WMo3Te6Se2 (P3m1): adjusting strain along [0001] under uniaxial stress to reach a target density

Target: a density of 7.74 g/cm³ for WMo3Te6Se2 (P3m1), with a tolerance of 0.01 g/cm³. The setting to vary is the strain along [0001] under uniaxial stress, and the calculations use rVV10 in the unnamed plane-wave code. Only the settings -1.5, -0.75, 0, +0.75 and +1.5 % are available, so the search is limited to these values.

At 0 %, the first result is 7.65 g/cm³.

Our value is too low, and stretching a crystal usually lowers its density. The search therefore moves to -0.75 %, where we get 7.70 g/cm³.

From the last two runs, a linear estimate points to -1.35 %. Rounding to the nearest available setting, we run at -1.5 % and obtain 7.75 g/cm³.

This is within the tolerance, so the search ends here.